**Searching crystals of space group P2 for a chosen longitudinal speed of sound**

We searched 15 crystals of space group P2 for one with a longitudinal speed of sound of 5.49 km/s, within 0.10 km/s, computing the longitudinal speed of sound of each candidate in turn with SevenNet-0 in SevenNet.

We already had the mean atomic mass of each candidate, listed here.

\begin{tabular}{lr}
\hline
candidate & mean atomic mass (u) \\
\hline
LuScNb2O8 & 44.48 \\
NiCu2Ag & 73.41 \\
HfSiSn2O8 & 47.67 \\
SiGe2SnO8 & 35.00 \\
GeCO4 & 24.77 \\
SiSn2PbO8 & 50.06 \\
MgCdW2O8 & 52.70 \\
SnCO4 & 32.45 \\
Hf2TiSnO8 & 54.30 \\
Nb2GaInO8 & 41.53 \\
ScCuW2O8 & 50.35 \\
SiCO4 & 17.35 \\
YScTa2O8 & 51.98 \\
YScTaNbO8 & 44.64 \\
LuScTa2O8 & 59.15 \\
\hline
\end{tabular}

Since crystals of space group P2 with a higher mean atomic mass have mostly shown a lower longitudinal speed of sound in earlier results, the candidates are chosen with this in mind.

1. Starting with Nb2GaInO8, we obtain 6.36 km/s.
2. Too high, so a higher mean atomic mass was needed next. Hf2TiSnO8, with a mean atomic mass of 54.30 u, yields 6.07 km/s.
3. The result exceeds the target, so the next choice was LuScTa2O8, with its higher mean atomic mass of 59.15 u. It gives 5.44 km/s.

This is within the tolerance, so the crystal sought has been found after three runs.